The task was to find the biaxial strain in the (001) plane that brought the in-plane stress of CrB (Cmcm) to −4.996 GPa, within 1.000 GPa. Each run was a PBEsol calculation done in VASP 6.6.1. We could only run calculations at -1.6, -0.8, +0.8 and +1.6 %, so we limited the search to these settings.

Our first run was at −1.6 %. It gave −11.627 GPa. At this point the value was too low. We knew that more stretching needs more tensile stress, so we chose +0.8 % as the next setting, on the side that this pointed to. It gave 5.246 GPa. A linear estimate from the last two runs put the target near −0.66 %. We used −0.8 %, the closest setting we could take, and obtained −5.636 GPa. The value lay within the tolerance, and the search was complete after three runs.